# Finding the biaxial strain in the (001) plane that gives SiGe2Sn (Cm) a chosen density

At which biaxial strain in the (001) plane does the density of SiGe2Sn (Cm) reach 4.742 g/cm³, within 0.010 g/cm³? Calculations with PET-OMat-S in UPET 0.3.1 answer this. Calculations are available only at -1, 0, +1 and +2 %.

A first run at −1 % yields 4.798 g/cm³.

So far the result is too high, and stretching a crystal usually lowers its density. The search therefore continues with 0 %, giving 4.736 g/cm³.

The search therefore ends, since the result is within the tolerance.